I ask which of 16 crystals that contain aluminium has a mean nearest-neighbour distance of 2.5728 Å, within 0.0300 Å, and calculate the mean nearest-neighbour distance for one candidate at a time with PBEsol in VASP. For every candidate I already have the mean atomic mass, as the following table shows.

| candidate | structure | mean atomic mass (u) |
|---|---|---|
| ZnAlRh2 | P4/mmm | 74.5 |
| BaSrAl8 | P4/mmm | 44.1 |
| Y2ScAlN4 | C2/m | 38.2 |
| Al4NiAu | Cccm | 60.6 |
| Al2InBSb2P2 | Pmm2 | 60.6 |
| Al8CoCu2Rh | P422 | 42.1 |
| Al2GaAs2P | Cm | 50.8 |
| AlGa7As6N2 | R3 | 62.0 |
| Al2NiS4 | C2/m | 34.4 |
| Ta2Al8NiCu | P4/mmm | 58.3 |
| AlBSF4 | F-43m | 20.8 |
| Al2InAs3 | I-4m2 | 65.6 |
| AlGa4N5 | I-4m2 | 37.6 |
| AlGaS3 | Pmn2_1 | 38.6 |
| Al2InSbP2 | I-4m2 | 58.7 |
| Al4As3P | Pmm2 | 45.5 |

For crystals that contain aluminium, earlier results show that a larger mean nearest-neighbour distance mostly comes with a higher mean atomic mass. This guides my choice among the candidates. For Al2InSbP2, the first candidate, the result is 2.4716 Å. The value falls short of the target. Next comes Al2InAs3, with a higher mean atomic mass of 65.6 u, and it gives 2.4929 Å. Since the result lies below the target, I choose a candidate with a higher mean atomic mass. It is ZnAlRh2 (74.5 u), and the result is 2.5730 Å. This crystal meets the target of 2.5728 Å, so the search ends here.